# Target band gap of LaNbSi2O8 (I-4m2): determination of the biaxial strain in the (001) plane

Target: a band gap of 2.12 eV for LaNbSi2O8 (I-4m2), within 0.01 eV, set by biaxial strain in the (001) plane. Runs use PBE in CP2K. The choice of setting is restricted to 0, +0.75, +1.5 and +2.25 %.

The search begins at 0 %, giving 2.24 eV. Since the first run, at an extreme setting, came out too high, only the settings on one side remain. Setting +1.5 % follows and gives 2.10 eV.

The results at 0 % and +1.5 % bracket the target. A run at +0.75 %, between them, gives 2.16 eV. No setting meets the tolerance. The target 2.12 eV lies between the results for +0.75 % and +1.5 %, but neither is close enough. The nearest is +1.5 %, with 2.10 eV. Linear interpolation reaches the target at about +1.25 %.